Which of 13 crystals that contain silicon has a mean nearest-neighbour distance of 2.29 Å, within 0.02 Å? The mean nearest-neighbour distance is calculated for one candidate at a time, with SCAN in GPAW. The mean atomic mass of each candidate is already known:

| candidate | mean atomic mass (u) |
|---|---|
| LiAgSi2B2 (P-3m1) | 32 |
| Si7C (P-43m) | 26 |
| HfSiC2 (P-4m2) | 58 |
| Si4Ge3C (P-43m) | 43 |
| SiGe (P-6m2) | 50 |
| SiC (WC type) | 20 |
| CoSi2 (fluorite) | 38 |
| SiC (rock salt) | 20 |
| MoSi2 (P6_222) | 51 |
| CoSiGe (P4/nmm) | 53 |
| Si6SnPb (P-42m) | 62 |
| GeSiC2 (R3m) | 31 |
| Ru4SiGe3 (R3) | 81 |

For crystals that contain silicon, those with a higher mean atomic mass mostly have a larger mean nearest-neighbour distance. This guides the choice.

The calculation for Si6SnPb comes first. It gives a mean nearest-neighbour distance of 2.44 Å. The value is too high. A lower mean atomic mass should help, so we try SiGe (50 u). It gives 2.38 Å. The last two results give a straight line. The target lies at a mean atomic mass of about 32 u. Of the candidates left, LiAgSi2B2 is closest (32 u). It gives 2.24 Å. Draw a straight line through the last two results. It meets the target at a mean atomic mass of about 38 u. So we try CoSi2, whose mean atomic mass is 38 u. It gives 2.30 Å. This is the crystal we were looking for.